Our question is this: which biaxial strain in the (001) plane brings the in-plane stress of FeNi3Pt2 (P4/mmm) to -2.0 GPa, to within 0.4 GPa? To find out, we run calculations with PET-OMat-S in UPET 0.3.1. One practical point before we go on: calculations can be done only at -2, -1, +1 and +2 %.

At +2 %, the first calculation gives 2.8 GPa. The current result is too high. We can use what we know, namely that more stretching needs more tensile stress, to pick +1 % as the next setting. It gives 1.6 GPa. If we draw a straight line through the last two results, it hits the target at about -2.0 %. We run the nearest available setting, -2 %, and get -4.9 GPa. A linear estimate based on the last two runs points to about -0.7 %. At -1 %, the nearest available setting, the result is -2.2 GPa. We have hit the target of -2.0 GPa closely enough, so no more runs are needed. In total the search took four runs.